### Finding the biaxial strain in the (111) plane that gives Si (diamond) a chosen in-plane stress

My aim was to find the biaxial strain in the (111) plane for which the in-plane stress of Si (diamond) comes to 2.800 GPa with an accuracy of 0.400 GPa. I did this with PBE in VASP. My calculations are limited to the settings -2, -1, +1 and +2 %.

The first calculation was at −1 %, and the result was −2.198 GPa. Because more stretching needs more tensile stress, and my value was too low, I tried +1 % next and obtained 2.035 GPa. That step was in the right direction, though not large enough, so I kept going to +2 %. There I got 3.934 GPa. I found no setting that works. The neighbouring settings +1 % and +2 % give results on either side of 2.800 GPa, yet both are outside the tolerance. Of the two, +1 % comes closest with 2.035 GPa, and a linear estimate puts the target at about +1.4 %.